**Which of the crystals of space group I-42d has the wanted minimum direct gap**

Which of 8 crystals of space group I-42d has a minimum direct gap of 1.535 eV, within 0.060 eV? Calculations in GPAW with local orbitals with PBE answer this, one candidate after another.

We know the mean atomic mass of each candidate in advance. The table shows these values.

```
candidate  mean atomic mass (u)
GaCuTe2                      97
MgSnAs2                      73
LiCuH2                       18
AgGaS2                       60
AlCuS2                       39
GaCuS2                       49
AlCuSe2                      62
GeSe2                        77
```

We use a rule from earlier results for crystals of space group I-42d. In these crystals, the minimum direct gap mostly falls as the mean atomic mass rises. So a higher mean atomic mass points to a smaller minimum direct gap.

GaCuS2 is the first candidate. It gives a minimum direct gap of 0.518 eV.

Since the result is too low, the next candidate has a lower mean atomic mass. It is LiCuH2, whose mean atomic mass is 18 u. The calculation gives 2.620 eV.

A straight line through the last two results puts the target at a mean atomic mass of about 34 u. Among the remaining candidates, AlCuS2 comes nearest, at 39 u. It gives 1.543 eV.

This crystal meets the target within the tolerance. No further candidates are needed.